Searching crystals of the NiAs type for a given Fermi velocity

The aim is to find, among 9 crystals of the NiAs type, one with a Fermi velocity of 2.79 ×10⁵ m/s, within 0.10 ×10⁵ m/s. Candidates are calculated one by one with LDA in FLEUR. The structures used here are PBEsol relaxations.

Candidates with their known mean atomic mass:

```
candidate  mean atomic mass (u)
NiSb                       90.2
TiSb                       84.8
TiS                        40.0
MoP                        63.5
CrSe                       65.5
NiBi                      133.8
NiAs                       66.8
TiAs                       61.4
AgRu                      104.5
```

Among crystals of the NiAs type, a higher mean atomic mass has mostly gone with a higher Fermi velocity in earlier results. The choice follows this trend.

For NiAs, the first candidate, the Fermi velocity comes out as 5.78 ×10⁵ m/s. Above the target. TiS has a lower mean atomic mass, 40.0 u, and gives 2.75 ×10⁵ m/s. A match. Search finished after two runs.